Sought: the biaxial strain in the (010) plane at which the volume per atom of ZrNiSi2 (Pmn2_1) reaches 14.09 Å³, within 0.01 Å³. This is answered by calculations with MACE-MPA-0 in MACE. Calculations are possible at -1.5, -1, -0.5 and 0 % and at no other setting.

A first run at 0 % gives 14.28 Å³. So far the result is too high. It is known that stretching a crystal usually gives it more volume. The next setting was therefore -1 %, which gave 14.15 Å³.

A linear estimate from the last two runs puts the target near -1.46 %. The closest setting available is -1.5 %, which gives 14.09 Å³. With this, the target of 14.09 Å³ is matched within the tolerance. The search ends here.

A summary of every run is given below, in the order of execution.

| strain (%) | volume per atom (Å³) |
|---|---|
| 0 | 14.28 |
| -1 | 14.15 |
| -1.5 | 14.09 |